Among 9 crystals that contain nitrogen, one with a Fermi velocity of 6.54 ×10⁵ m/s to within 0.30 ×10⁵ m/s is sought. Each candidate in turn is calculated with MS2 in VASP 6.6.1.

From earlier calculations, the mean nearest-neighbour distances of the candidates are as follows.

<table>
<tr><th>candidate</th><th>mean nearest-neighbour distance (Å)</th></tr>
<tr><td>HfWCN (P4/mmm)</td><td>2.18</td></tr>
<tr><td>TiNbN2 (P-6m2)</td><td>2.18</td></tr>
<tr><td>VN (zinc blende)</td><td>1.91</td></tr>
<tr><td>WN (WC type)</td><td>2.18</td></tr>
<tr><td>Zr2SN (P4/mmm)</td><td>2.46</td></tr>
<tr><td>NbCrN2 (P-6m2)</td><td>2.10</td></tr>
<tr><td>Hf2CN (R-3m)</td><td>2.27</td></tr>
<tr><td>ZrN (rock salt)</td><td>2.29</td></tr>
<tr><td>HfN (NiAs type)</td><td>2.28</td></tr>
</table>

The choice of candidates rests on earlier results for crystals that contain nitrogen: in these, a larger mean nearest-neighbour distance usually comes with a higher Fermi velocity. The calculation for the first candidate, NbCrN2, yields 1.86 ×10⁵ m/s. This is too low, so a crystal with a larger mean nearest-neighbour distance comes next: ZrN, with a mean nearest-neighbour distance of 2.29 Å. It gives 10.44 ×10⁵ m/s. The value exceeds the target, so the search moves to a smaller mean nearest-neighbour distance, taking HfWCN (2.18 Å). Its result is 6.39 ×10⁵ m/s. The value matches 6.54 ×10⁵ m/s within the tolerance, so this is the crystal sought.